Using VASP with r2SCAN+rVV10, we vary the strain along [001] under uniaxial stress for AlRu (CsCl type) until its volume per atom comes to 13.149 Å³, within 0.008 Å³. Calculations can be done at -1.6, -0.8, 0, +0.8 and +1.6 % only, which sets the resolution of the answer.

Starting from 0 %, the calculation returns 13.226 Å³.

The value so far is too high. Since stretching a crystal usually gives it more volume, the next run moves to -1.6 %. It gives 13.148 Å³.

That meets the target of 13.149 Å³ within the tolerance. The search ends after two runs.

An interpolation between the runs puts the exact value of 13.149 Å³ at about -1.579 %.